Finding the biaxial strain in the (001) plane that gives TeSe11 (C2) the wanted band gap

We're searching for the biaxial strain in the (001) plane that gives TeSe11 (C2) a band gap of 0.55 eV, plus or minus 0.02 eV, by running PBE+D3(BJ) in Quantum ESPRESSO 7.5 at several settings. We can only run the calculation at a fixed set of settings, namely -1.2, 0, +1.2 and +2.4 %.

So first we try 0 %. That gives 0.34 eV. That's under the target, and a single run doesn't show the direction. So we try -1.2 %, and that gives 0.24 eV. If we draw a straight line through the last two runs, it reaches the target at about +2.5 %. The nearest setting we can use is +2.4 %, and that gives 0.54 eV. This is close enough to the target of 0.55 eV, and we can stop.